Our aim is a Fermi velocity of 14.248 ×10⁵ m/s for Ag (fcc), within 0.008 ×10⁵ m/s, by choosing the biaxial strain in the (110) plane. We find the right setting through LDA calculations done with PySCF. The crystal structures were not relaxed with the same method. That step had already been done with r2SCAN. Only the following settings can be computed: -1.5, -0.75, 0, +0.75 and +1.5 %.

We start with +0.75 % and obtain 14.136 ×10⁵ m/s. The result falls short of the target, and we do not yet know which way to go. So we try 0 %, where the value is 14.175 ×10⁵ m/s. Fitting a straight line to the last two points, we expect the target at roughly -1.40 %. The closest available choice, -1.5 %, yields 14.244 ×10⁵ m/s. With this, the target of 14.248 ×10⁵ m/s is met within the tolerance, and we stop.